Selecting among point defects in crystals that contain germanium by maximum gap near the Fermi level

Which of the 9 point defects in crystals that contain germanium has a maximum gap near the Fermi level of 1.198 eV? A result within 0.100 eV is accepted, and the maximum gap near the Fermi level is obtained for each candidate separately from PBE calculations in VASP 6.6.1. For each candidate, the distance to the site's neighbours has been calculated previously. These values are collected in the table.

| candidate | crystal structure | defect | mean distance to neighbours (Å) |
|---|---|---|---|
| ZrHfGe2O8 | I-4 | Nb-doped, cell of 24 atoms | 1.949 |
| Si7Ge3 | C2 | Sn-doped, cell of 30 atoms | 2.569 |
| SiGe3O8 | Pmmm | Bi-doped, cell of 36 atoms | 2.111 |
| Si3GeC4 | P-43m | In-doped, cell of 32 atoms | 2.152 |
| Ge2SnTeSe2 | P3m1 | Ga-doped, cell of 24 atoms | 2.810 |
| Al2Ga2GeO8 | C2/m | N-doped, cell of 26 atoms | 1.846 |
| Mg4SiGeO8 | P3m1 | Sn-doped, cell of 28 atoms | 2.433 |
| Hf3GeO8 | P-43m | Zr-doped, cell of 24 atoms | 2.233 |
| GeSn2Te2S | P3m1 | Bi-doped, cell of 24 atoms | 3.064 |

For point defects in crystals that contain germanium, earlier results indicate that the maximum gap near the Fermi level is mostly smaller where the distance to the site's neighbours is larger. This trend is used in choosing the next candidate. Nb-doped ZrHfGe2O8 is calculated first. The result is 3.190 eV. This is too high, so a crystal with a larger distance to the site's neighbours is taken next: Sn-doped Si7Ge3, whose distance to the site's neighbours is 2.569 Å. It gives 0.609 eV. If the last two results are joined by a straight line, the target corresponds to a distance to the site's neighbours of roughly 2.428 Å. Among those not yet calculated, Sn-doped Mg4SiGeO8 (2.433 Å) is nearest, and the result is 1.411 eV. On the basis of the results obtained and the rule used to guide the search, the required crystal is expected to have a distance to the site's neighbours between 2.433 Å and 2.569 Å. None of the candidates not yet calculated falls within this interval. The closest value found is that of Sn-doped Mg4SiGeO8, 1.411 eV, and the search is therefore ended after three runs.